For In3Ni2Pd (Cmmm), the task is to find the biaxial strain in the (001) plane at which the mean nearest-neighbour distance comes to 2.6609 Å, give or take 0.0009 Å. The runs were done with PBEsol in VASP. Keep in mind that we can only run the calculations at 0, +1, +2 and +3 %, so the answer has to be one of those settings.

I started at 0 %, which gives 2.6429 Å.

The current result is too low, and stretching a crystal usually moves its atoms apart. Putting those two together, the next setting to try was +1 %. It gave 2.6493 Å.

If the value changed linearly, the target would be reached near +2.8 %. So the next run is at +3 %, the nearest setting available, giving 2.6611 Å.

Since this is within the tolerance, the search is finished, with three runs in total.

If it helps, this table lists each run from the first to the last.

```
strain (%)	mean nearest-neighbour distance (Å)
0	2.6429
1	2.6493
3	2.6611
```